At which strain along [0001] under uniaxial stress does the minimum direct gap of NaLiB2C2 (P-6m2) reach 0.846 eV, within 0.020 eV? PBEsol+D3 calculations in GPAW are used to find out. The geometries come from a prior relaxation with r2SCAN. Runs are available only at 0, +1, +2 and +3 %.

The search starts at 0 %, where the value is 0.988 eV. With the first run at an end of the range and its result too high, the remaining candidates lie on one side. +1 % is run next and gives 0.844 eV. The search is complete after two runs, since this value is within the tolerance. By interpolation between runs, a value of exactly 0.846 eV corresponds to about +0.99 %.